**Finding the strain along [100] under uniaxial stress that gives CuInS2 (P-4m2) a chosen transverse strain**

For CuInS2 (P-4m2), the transverse strain should reach −0.37 %, within 0.07 %. The task is to find the strain along [100] under uniaxial stress at which this happens. Each run is a PBEsol calculation in the unnamed plane-wave code. The set of possible settings is -2, -1, +1 and +2 %, and no others can be run.

The search begins at −2 %. Here the result is 0.67 %. So far the result is too high. Since a crystal that is stretched in one direction usually shrinks across it, the next setting should be −1 %. The run with −1 % gives 0.33 %. A straight line through the last two runs reaches the target at about +1.1 %. The nearest available setting is +1 %. It gives −0.33 %. The result matches −0.37 % within the tolerance. So the search stops after three runs.